Question: at which pressure does the mean nearest-neighbour distance of Ti2AlCu (Cmmm) reach 2.688 Å, within 0.002 Å? Calculations with r2SCAN in GPAW 26.7.0 answer it. The only available settings are 0, 2, 4 and 6 GPa.

First run at 4 GPa: 2.674 Å. The current result is too low. This points to 2 GPa, because pressure usually brings the atoms closer together, and the run at 2 GPa gives 2.687 Å. The target, 2.688 Å, is reached within tolerance, so the search ends here after two runs.